A search among crystals that contain hafnium for a chosen density

Which of 14 crystals that contain hafnium has a density of 14.5 g/cm³, within 0.3 g/cm³? To find out, I calculated the density of the candidates one at a time with PBE in SIESTA.

The table below lists the mean atomic mass of each candidate, which was known beforehand:

```
candidate   structure  mean atomic mass (u)
HfTi3Si3Ge         Pm                    60
Hf3SiO8          Cmmm                    58
Hf4TiN5          C2/m                    83
Hf2TiCrN4        P2/m                    64
HfW5N6           C2/m                    98
Sr3HfSn2O9     P4/mmm                    55
SrCaZrHfO6      F-43m                    49
La2Hf2O7        Fd-3m                    68
HfZn4SnO8       F-43m                    49
CaLa2HfZn4       R-3m                    95
HfMnO3            R3c                    56
HfTiC             R3m                    79
Ca2ZrHfO6      P4/mmm                    45
Hf4ZnGa6Ag       C2/m                   109
```

In earlier results for crystals that contain hafnium, the mean atomic masses and densities mostly rise together, a higher mean atomic mass going with a higher density. I used this when choosing among the candidates.

For HfTiC, the first candidate, the result was 8.9 g/cm³. Since this falls short of the target, I turned to a crystal with a higher mean atomic mass, namely HfW5N6 (98 u), and obtained 14.7 g/cm³. This crystal is therefore the one sought, found after two runs.